Among 14 films with (10-10) faces, I want one whose electron affinity is 2.50 eV, within 0.10 eV. I run PBEsol in ABINIT, one candidate after another.

Known band gaps of the candidates, from earlier calculations:

| candidate | crystal structure | film | band gap (eV) |
|---|---|---|---|
| Li3P(10-10) | P6_3/mmc | 10.9 Å | 0.37 |
| Li3N(10-10) | P6/mmm | 15.6 Å | 0.92 |
| Al6SeC3S2(10-10) | – | 10 Å, Al at the surface | 1.53 |
| LiAgF2(10-10) | R-3m | 5.1 Å | 1.26 |
| LiBr(10-10) | wurtzite | 14.3 Å | 4.85 |
| TiSiC2(10-10) | P6_3mc | 8.4 Å | 0.63 |
| Si(10-10) | P6_3/mmc | 16.6 Å, H-capped | 0.50 |
| Al5InSeC3S2(10-10) | – | 10 Å, In at the surface | 0.90 |
| Al5GaSeC3S2(10-10) | – | 10 Å, Ga at the surface | 1.44 |
| LiAuF6(10-10) | R-3 | 4.3 Å | 0.35 |
| BP(10-10) | wurtzite | 11.0 Å | 0.45 |
| ScAl5SeC3S2(10-10) | – | 10 Å, Sc at the surface | 1.49 |
| Sr2MgH5Br(10-10) | – | 9 Å, Br at the surface | 2.02 |
| GaP(10-10) | wurtzite | 6.6 Å | 1.41 |

Earlier results for films with (10-10) faces show that those with a larger band gap mostly have a smaller electron affinity. I use this to choose candidates. BP(10-10) comes first. It gives 4.55 eV. That is above the target. Next is Sr2MgH5Br(10-10), with a larger band gap of 2.02 eV. Result: 2.47 eV. This is the crystal I was looking for.